Matching a set maximum zone-centre phonon frequency without LO shift within crystals that contain selenium

Candidates: 16 crystals that contain selenium. Target: a maximum zone-centre phonon frequency without LO shift of 305.80 cm⁻¹, within 20.00 cm⁻¹. Method PET-MAD-S 1.6, code UPET, one candidate per run. The mean nearest-neighbour distance of each candidate is known from previous calculations:

| candidate | mean nearest-neighbour distance (Å) |
|---|---|
| Mg2Zn3SeS4 (I-4m2) | 2.389 |
| LaAlSe3 (R-3c) | 2.621 |
| Hg4SeS3 (P3m1) | 2.582 |
| Na3VSe4 (I-43m) | 2.557 |
| In2Sb2Te3Se3 (Imm2) | 2.899 |
| Be3CdHgSe5 (Imm2) | 2.345 |
| Ag2SeBr6 (Fm-3m) | 2.774 |
| CdSn5Se6 (C2/m) | 2.895 |
| Cu6SeC (P-6m2) | 2.162 |
| Zn5HgTe5Se (P3m1) | 2.620 |
| Zn3CdSeS3 (Pm) | 2.372 |
| LuCuSeS (I4_1md) | 2.470 |
| Ge5SnTeSe5 (P3m1) | 2.701 |
| MgPb2SeS2 (P3m1) | 2.842 |
| MgPbTeSe (R3m) | 2.940 |
| Zn3Pb2Te4Se (Imm2) | 2.752 |

The choice follows a trend seen in earlier results for crystals that contain selenium: where the mean nearest-neighbour distance is larger, the maximum zone-centre phonon frequency without LO shift is mostly lower. The first candidate is Mg2Zn3SeS4, with a calculated maximum zone-centre phonon frequency without LO shift of 396.05 cm⁻¹. This is too high, so the next candidate has a larger mean nearest-neighbour distance: Na3VSe4, with 2.557 Å. It gives 356.65 cm⁻¹. Linear estimate: mean nearest-neighbour distance about 2.774 Å. Nearest remaining candidate: Ag2SeBr6, at 2.774 Å. Result: 236.12 cm⁻¹. Joining the last two results by a straight line, the target corresponds to a mean nearest-neighbour distance near 2.649 Å. Next is LaAlSe3, at 2.621 Å, giving 317.93 cm⁻¹. This crystal meets the criterion, so no further candidates are checked.